# Matching a target mean nearest-neighbour distance within crystals of space group Pm

Task: among 8 crystals of space group Pm, find one with a mean nearest-neighbour distance of 3.3896 Å, within 0.0200 Å. I compute one candidate at a time, using PET-OMAD-S in UPET.

I already have the mean atomic mass for each candidate. It is listed here:

\begin{tabular}{lr}
\hline
candidate & mean atomic mass (u) \\
\hline
HfPt3Si4 & 109.51 \\
Al4SbAsP2 & 45.82 \\
Ba4I7Cl & 122.76 \\
CrSnO5 & 35.81 \\
NiPtSiGe & 88.62 \\
Sc4Al3GaN8 & 27.66 \\
BaSrTi2O6 & 41.67 \\
AlSb3As3P & 81.00 \\
\hline
\end{tabular}

My choice follows earlier results for crystals of space group Pm, in which the mean nearest-neighbour distance is mostly larger where the mean atomic mass is higher.

Starting with HfPt3Si4: 2.4771 Å. Too low a result was obtained, and the next candidate, Ba4I7Cl, was picked for its higher mean atomic mass of 122.76 u. Its result is 3.3758 Å. This crystal meets the target. Done after two runs.